### Matching a wanted change in volume per atom within scandium-doped crystals

This section looks for a change in volume per atom of 0.581 %, within 0.100 %, among 14 scandium-doped crystals. We compute the change in volume per atom of each candidate separately, with PBE in Quantum ESPRESSO 7.5. Earlier calculations give the distance to the site's neighbours of each candidate. The table lists these values.

<table>
<tr><th>candidate</th><th>crystal structure</th><th>defect</th><th>mean distance to neighbours (Å)</th></tr>
<tr><td>YCu4Au</td><td>F-43m</td><td>Sc-doped, cell of 24 atoms</td><td>2.935</td></tr>
<tr><td>YB2</td><td>P6/mmm</td><td>Sc-doped, cell of 24 atoms</td><td>2.653</td></tr>
<tr><td>Ti</td><td>hcp</td><td>Sc-doped, cell of 36 atoms</td><td>2.959</td></tr>
<tr><td>HfSi2SnO8</td><td>I-4m2</td><td>Sc-doped, cell of 48 atoms</td><td>2.238</td></tr>
<tr><td>Sr3Ti2NbO9</td><td>P4/mmm</td><td>Sc-doped, cell of 30 atoms</td><td>2.749</td></tr>
<tr><td>Y2O3</td><td>Ia-3</td><td>Sc-doped, cell of 40 atoms</td><td>2.182</td></tr>
<tr><td>Al2GaInO6</td><td>R3</td><td>Sc-doped, cell of 40 atoms</td><td>2.099</td></tr>
<tr><td>Ca4InBi</td><td>P4mm</td><td>Sc-doped, cell of 24 atoms</td><td>3.742</td></tr>
<tr><td>Zr4H7O</td><td>P-43m</td><td>Sc-doped, cell of 24 atoms</td><td>2.103</td></tr>
<tr><td>TiZnO3</td><td>R-3</td><td>Sc-doped, cell of 40 atoms</td><td>2.114</td></tr>
<tr><td>Zr3HfO8</td><td>Amm2</td><td>Sc-doped, cell of 24 atoms</td><td>2.099</td></tr>
<tr><td>CaLi4CdGe2</td><td>R-3m</td><td>Sc-doped, cell of 32 atoms</td><td>2.997</td></tr>
<tr><td>BaZrO3</td><td>cubic perovskite</td><td>Sc-doped, cell of 40 atoms</td><td>2.134</td></tr>
<tr><td>TiSiC2</td><td>P3m1</td><td>Sc-doped, cell of 36 atoms</td><td>2.182</td></tr>
</table>

Earlier work on scandium-doped crystals shows a trend. A larger distance to the site's neighbours mostly comes with a smaller change in volume per atom. The next candidate is chosen with this in mind.

For Sc-doped BaZrO3, the first candidate, the change in volume per atom is -0.040 %. Too low. The next candidate should have a smaller distance to the site's neighbours. Sc-doped Al2GaInO6, at 2.099 Å, gives 1.240 %. This is too high. So a crystal with a larger distance to the site's neighbours is next: Sc-doped TiZnO3, with a distance to the site's neighbours of 2.114 Å. It gives 0.927 %. The target was 0.581 %. By the data and the search rule, the wanted distance to the site's neighbours lies between 2.114 Å and 2.134 Å. None of the remaining candidates lies in this range. The closest was Sc-doped TiZnO3, at 0.927 %. So the search found no crystal.